Target: volume per atom of W2N3 (P6_3/mmc) equal to 11.29 Å³ ± 0.02 Å³, varying the strain along [0001] under uniaxial stress. Method: r2SCAN+D3(BJ), run in VASP. The set of permitted settings is restricted to 0, +1.2, +2.4 and +3.6 %.

The search begins at 0 %, where the value obtained is 11.18 Å³. The current result is too low, and stretching a crystal usually gives it more volume. The search therefore moves to +1.2 %. Result: 11.30 Å³. The tolerance is met, and no further runs are needed. The search took two runs.